Out of 11 crystals of space group I-4m2, one with an effective hole mass of 2.5 mₑ is wanted, within 0.1 mₑ. The effective hole mass of each candidate is calculated separately, with r2SCAN in VASP. Before these calculations, the structures were relaxed with PBE. From earlier calculations, the band gap is already known for each candidate. The values are as follows.

```
candidate   band gap (eV)
ZrHfSiGeO8          5.239
YTaSi2O8            3.762
TaSi2BiO8           2.010
Zn4CdTe5            1.443
Cd5TeSe4            0.816
Si3GePb4C8          1.023
Sc2AsPO8            4.422
SiGe3Pb4C8          0.632
ScSnSe2I            0.872
Zn4PbS5             1.510
ScTaSi2O8           4.029
```

Among crystals of space group I-4m2, a larger band gap has mostly gone together with a larger effective hole mass in earlier results, and the search uses this to choose the next candidate. The first candidate is Si3GePb4C8, and its effective hole mass comes out at 0.2 mₑ. This is too low, so the next candidate has a larger band gap: YTaSi2O8, whose band gap is 3.762 eV. It gives 2.5 mₑ. The search ends with YTaSi2O8, whose value of 2.5 mₑ meets the target after two runs.